Finding the pressure that gives BaInP (I4_1md) a desired mean nearest-neighbour distance

To find out which pressure gives BaInP (I4_1md) a mean nearest-neighbour distance of 2.7703 Å, within 0.0030 Å, we carry out a series of LDA calculations in SIESTA 5.4.2. Calculations are available only at the following settings: 0, 1.5, 3 and 4.5 GPa.

The first run, at 0 GPa, gives 2.8141 Å. The value so far is too high. Since pressure usually brings the atoms closer together, the next setting to try is 3 GPa, which gives 2.7692 Å. The result lies within the tolerance of the target value, so no further runs are needed. Exactly 2.7703 Å would correspond, by interpolation between the runs, to about 2.93 GPa.